## Progress on screening crystals that contain scandium by effective electron mass

The task is to pick out, from 11 crystals that contain scandium, one with an effective electron mass of 1.116 mₑ within 0.040 mₑ. The candidates are calculated singly with PBEsol in VASP. Before these calculations, we relaxed all structures with PBE.

Earlier calculations already give the band gap of each candidate, listed below.

| candidate | structure | band gap (eV) |
|---|---|---|
| Sc2AlGaB2N6 | Cm | 2.63 |
| LuSc3Al2Ga2O12 | R3 | 4.27 |
| ScZn2Ga3O8 | R-3m | 2.32 |
| Sc2ZnO4 | spinel | 2.89 |
| ScAlB2N4 | P-42m | 2.04 |
| La2ScAlO6 | P4/mmm | 2.82 |
| ScAl2GaB2N6 | Cm | 2.64 |
| Sc2P3H3O9 | P6_3/m | 4.61 |
| ScAlInN3 | Cc | 2.25 |
| Sc3BiO6 | R3 | 3.02 |
| ScAlIn4N6 | Cm | 0.66 |

We lean on earlier results for crystals that contain scandium, in which a larger band gap mostly goes together with a larger effective electron mass.

Our first calculation, for ScZn2Ga3O8, gives 0.246 mₑ.

Too low. Going to a larger band gap, we tried Sc2P3H3O9 (4.61 eV) and got 1.880 mₑ.

Too high. Going to a smaller band gap, we tried Sc3BiO6 (3.02 eV) and got 1.330 mₑ.

The result is above the target, so the next pick has a smaller band gap. That is Sc2AlGaB2N6, with 2.63 eV, and it gives 1.097 mₑ.

This is the one we were looking for, found after four runs.